For InAs (zinc blende), the share of In replaced by Ga giving a lattice parameter a of 5.962 Å within 0.020 Å is located with PET-MAD-S 1.6+D3(BJ) calculations in UPET 0.3.1. Results can be obtained at 0, 25, 50, 75 and 100 % and at no intermediate or additional settings.

At 100 %, a value of 5.642 Å is obtained. The opening run at the outermost setting gave too low a value. The search was accordingly continued on the only side left, with 75 %, for which 5.754 Å was obtained. Linear estimation from the last two runs gives about 29 %. The run is made at 25 %, the closest available, with the result 5.966 Å. This result lies within the tolerance of the target value, so no further runs were made.